# Biaxial strain in the (001) plane needed for the target density of ZnCdSe2 (P-4m2)

We look for the biaxial strain in the (001) plane at which ZnCdSe2 (P-4m2) has a density of 5.185 g/cm³, within 0.007 g/cm³. All runs use MACE-MPA-0 in MACE 0.3.16. The available settings are limited to 0, +1, +2 and +3 %.

Starting at +1 % gives 5.163 g/cm³. It is known that stretching a crystal usually lowers its density. With the value too low, the next setting is 0 %, and it gives 5.199 g/cm³. Neither 0 % nor +1 %, adjacent among the available settings, comes within tolerance of the target, although 5.185 g/cm³ lies between their results. The nearer one is 0 % (5.199 g/cm³). Interpolating linearly, the target would be reached at about +0.4 %.